Among 13 crystals of space group R-3m that contain nickel, which reaches a density of states near the Fermi level of 0.723 states/eV per atom to within 0.050 states/eV per atom? VASP calculations with PBEsol, one candidate at a time, will tell. The candidates and their volumes per atom, as obtained in earlier calculations:

| candidate | volume per atom (Å³) |
|---|---|
| VNiSi4 | 13.81 |
| CoNi6Pt | 11.15 |
| NiPd | 12.71 |
| CoNi3 | 10.35 |
| NbNiSi4 | 14.63 |
| Mn3Ni3Ge2 | 11.31 |
| CoNi2Cu2 | 10.73 |
| MnNi2Pt | 12.26 |
| Mn2GaCdNi4 | 12.37 |
| TaNiSi4 | 14.64 |
| Ni2SeO | 11.36 |
| Ni3Sn2S2 | 15.80 |
| NiCu4Ag | 14.48 |

The volume per atom serves as a guide here, since earlier results for crystals of space group R-3m that contain nickel show that a larger volume per atom mostly comes with a lower density of states near the Fermi level.

CoNi2Cu2 comes first and gives 0.967 states/eV per atom. Too high, so next comes a crystal with a larger volume per atom: Ni2SeO, at 11.36 Å³. It gives 0.757 states/eV per atom. The crystal fits the target 0.723 states/eV per atom. The search is finished.